From a set of 11 crystals that contain titanium, a crystal with a density of states near the Fermi level of 0.382 states/eV per atom (tolerance 0.040 states/eV per atom) is sought. The calculations are carried out with PBEsol+SOC in VASP 6.6.1, for one candidate at a time. The crystal structures had been relaxed with r2SCAN before these calculations were performed. The mean atomic mass of each candidate is already known and is listed below.

| candidate | structure | mean atomic mass (u) |
|---|---|---|
| TiTaAl6 | Cmmm | 48.84 |
| Ca2Ti2O5 | P4/mmm | 28.43 |
| TiAl6Mo | Cmmm | 38.21 |
| Ti3Al2Ni2Cu3 | Amm2 | 50.56 |
| Ti2Zn | P6_3/mmc | 53.70 |
| Ti2GaN | R3m | 44.87 |
| Ti2In | P6_3/mmc | 70.18 |
| Ti2Al | P6_3/mmc | 40.91 |
| TiCrSiC3 | P3m1 | 27.33 |
| TiGe2 | P6_222 | 64.38 |
| Ti2InN | R3m | 56.14 |

In earlier results for crystals that contain titanium, those with a higher mean atomic mass have, for the most part, a higher density of states near the Fermi level. The selection of candidates takes this into account.

Calculated first, Ti2InN gives a density of states near the Fermi level of 0.587 states/eV per atom. That is too high, so the next candidate has a lower mean atomic mass: Ti3Al2Ni2Cu3, at 50.56 u. It gives 0.943 states/eV per atom. With Ti3Al2Ni2Cu3, the value departs from the target rather than approaching it, so the mean atomic mass cannot be the sole guide. The search is continued. With the value too high, Ti2Al is chosen next for its lower mean atomic mass of 40.91 u. The calculation returns 1.149 states/eV per atom. The calculation for Ti2Al does not follow the rule of thumb, as the result moves away from the target. Other factors besides the mean atomic mass therefore play a part, and further candidates are examined. With the value too high, TiCrSiC3 is chosen next for its lower mean atomic mass of 27.33 u. The calculation returns 0.397 states/eV per atom. The result is within the tolerance, and the search ends with this crystal.